### A search among films that contain iodine for a given electron affinity

The goal is an electron affinity of 1.49 eV, within 0.10 eV, among 13 films that contain iodine. The candidates are calculated one by one with PBEsol in GPAW 26.7.0. Below is the mean nearest-neighbour distance of every candidate as obtained in earlier calculations.

| candidate | crystal structure | film | mean nearest-neighbour distance (Å) |
|---|---|---|---|
| BaIF(100) | P4/nmm | 11.5 Å | 2.886 |
| CsI(110) | CsCl type | 6.4 Å | 3.824 |
| RbI(110) | CsCl type | 12.3 Å | 3.728 |
| CsICl2(10-10) | R-3m | 7.2 Å | 2.774 |
| Na3Ag2I5(110) | – | 11 Å, Ag at the surface | 2.979 |
| Cs5I2Cl3(110) | – | 14 Å, I at the surface | 3.530 |
| MgZnPI(11-20) | P3m1 | 8.5 Å | 2.405 |
| NaI(110) | – | 11 Å, Na at the surface | 3.127 |
| Cd2PI(11-20) | P3m1 | 4.3 Å | 2.532 |
| In2IBr(010) | Amm2 | 4.6 Å | 3.010 |
| KNaI2(11-20) | R-3m | 9.4 Å | 3.181 |
| LiI(110) | rock salt | 4.3 Å | 2.696 |
| Rb2IBr(110) | P4/mmm | 14.2 Å | 3.467 |

For films that contain iodine, earlier results suggest that the mean nearest-neighbour distance and the electron affinity mostly move in opposite directions, so those with a larger mean nearest-neighbour distance tend to have a smaller electron affinity. This guides the choice.

Starting with RbI(110), the electron affinity is 1.77 eV. That is too high, so a crystal with a larger mean nearest-neighbour distance is next: CsI(110), whose mean nearest-neighbour distance is 3.824 Å. It gives 1.50 eV. That matches the target of 1.49 eV closely enough, and this crystal is the one the search was after.